**Identification of a crystal of prescribed band gap among crystals of space group Fddd**

The task is to find, among 10 crystals of space group Fddd, one whose band gap equals 3.133 eV within 0.070 eV. Each candidate is calculated in turn with GPAW at the HSE06@PBE level. Prior to these calculations, all structures were relaxed using PBE.

The candidates are listed below together with their known mean atomic mass.

```
candidate	mean atomic mass (u)
Ag2SO4	44.5
LiAuTe	110.5
LiAuS	78.7
Na2SO4	20.3
LiAuO	73.3
Na2PtO3	48.2
K2Au2GeSe4	95.6
NaH2N	9.8
Ba2AgSi3	77.8
InHO	43.9
```

The choice is guided by earlier results for crystals of space group Fddd, in which the band gap is mostly smaller where the mean atomic mass is higher. For Ba2AgSi3, the first candidate, a band gap of 0.236 eV is calculated. The value falls short of the target. Next, Na2SO4 is chosen for its lower mean atomic mass (20.3 u), and 6.767 eV is obtained. A straight line through the last two results puts the target at a mean atomic mass of about 52.3 u. Of the candidates left, Na2PtO3 comes nearest, at 48.2 u. It gives 3.072 eV. The target, 3.133 eV, is met by this crystal, which is therefore the one sought.